## Finding the share of S replaced by Te that gives InS (single layer) a set lattice parameter b

At which share of S replaced by Te does the lattice parameter b of InS (single layer) come to 5.86 Å, within 0.01 Å? We find out with PBEsol in VASP 6.6.1. We can run the calculation only at 0, 25, 50, 75 and 100 %.

We start at 75 %. The result is 5.97 Å.

The result lies too high. A single run cannot show the trend. We test 25 % and get 5.86 Å. The result is within the tolerance, so no further run is needed.